Mean nearest-neighbour distance of InAlSb2 (P-4m2) tuned by pressure

The question was at which pressure the mean nearest-neighbour distance of InAlSb2 (P-4m2) came to 2.587 Å, within 0.005 Å. This was answered by LDA calculations in VASP. Settings available for the runs: 0, 2, 4 and 8 GPa. Nothing in between could be run.

First run at 0 GPa: 2.697 Å. So far the result was too high. It is known that pressure usually brings the atoms closer together. On that basis 2 GPa was chosen next. It gave 2.664 Å. From a straight line through the last two points, the target lay at about 6.7 GPa. At 8 GPa, the nearest available setting, the result was 2.590 Å. That met the target within the tolerance. The search was closed after three runs.